**Which of the crystals that contain indium has the desired Fermi velocity?**

Our goal is a Fermi velocity of 4.8 ×10⁵ m/s, within 0.4 ×10⁵ m/s, and the candidates are 14 crystals that contain indium. Each is calculated separately with PBE using VASP 6.6.1.

Before the search begins, it helps to recall the mean nearest-neighbour distance of each candidate, which earlier calculations have already provided. These values are given in the following table.

| candidate | mean nearest-neighbour distance (Å) |
|---|---|
| InAuSn (I4mm) | 3.031 |
| In2Au (antifluorite) | 2.897 |
| ZnInNiAs (P3m1) | 2.493 |
| ZnInNiSb (P3m1) | 2.601 |
| InCuO2 (P3m1) | 2.089 |
| NbInGeC (R3m) | 2.309 |
| AlInBiAs (P3m1) | 2.681 |
| InAlSb2 (R-3m) | 2.928 |
| In2AsP (R-3m) | 2.800 |
| InCd (R-3m) | 3.251 |
| TaInCoRu (P4mm) | 2.676 |
| LuInAu2 (Heusler) | 3.002 |
| HfIn (CsCl type) | 3.060 |
| InBAsP (R3m) | 2.224 |

For crystals that contain indium, earlier results suggest that the mean nearest-neighbour distance and the Fermi velocity tend to rise together: a larger mean nearest-neighbour distance mostly comes with a higher Fermi velocity. This guides the choice of candidates.

1. Taking TaInCoRu first, we obtain 2.0 ×10⁵ m/s.
2. Because the last value is too low, the next candidate should have a larger mean nearest-neighbour distance. InAlSb2, at 2.928 Å, is chosen and yields 7.6 ×10⁵ m/s.
3. If the last two results are joined by a straight line, the target falls at a mean nearest-neighbour distance of about 2.802 Å. The nearest candidate still available is In2AsP, at 2.800 Å, with a result of 6.6 ×10⁵ m/s.
4. Since the value lies above the target, we turn to a crystal with a smaller mean nearest-neighbour distance, namely AlInBiAs with 2.681 Å, and obtain 3.3 ×10⁵ m/s.

At this point the search comes to an end without finding the crystal it was after. Both the guiding rule and the earlier results indicate a mean nearest-neighbour distance between 2.681 Å and 2.800 Å, but among the candidates not yet tried there is none whose mean nearest-neighbour distance lies between these bounds. The closest of the computed values was that of AlInBiAs, namely 3.3 ×10⁵ m/s.